Here we look for a crystal with a formation energy of −0.335 eV/atom, within 0.060 eV/atom, among 11 crystals of three elements. One candidate at a time is calculated with PBE using Quantum ESPRESSO. We already know the mean atomic mass of all candidates. It is listed below.

| candidate | structure | mean atomic mass (u) |
|---|---|---|
| MgZn3O4 | Amm2 | 35.6 |
| ScInN2 | R3m | 46.9 |
| NaLiCl2 | R-3m | 25.2 |
| InCuAu | Cmcm | 125.1 |
| MnFePt6 | Fm-3m | 160.2 |
| LuVO4 | I4_1/a | 48.3 |
| KAgF3 | I4/mcm | 40.8 |
| Zn5Te2S3 | R3m | 67.8 |
| Al3GaP4 | P6_3mc | 34.3 |
| TaPdGe | P-62m | 120.0 |
| TaVSe5 | Pmn2_1 | 89.5 |

For crystals of three elements, earlier results show a common pattern: when the mean atomic mass is higher, the formation energy is mostly higher as well. Let's use that to pick candidates.

Starting with KAgF3, the calculation yields −1.854 eV/atom. This is too low, so a crystal with a higher mean atomic mass is taken next: TaPdGe, with 120.0 u. It gives −0.323 eV/atom. This is the crystal we were looking for, so the search is finished.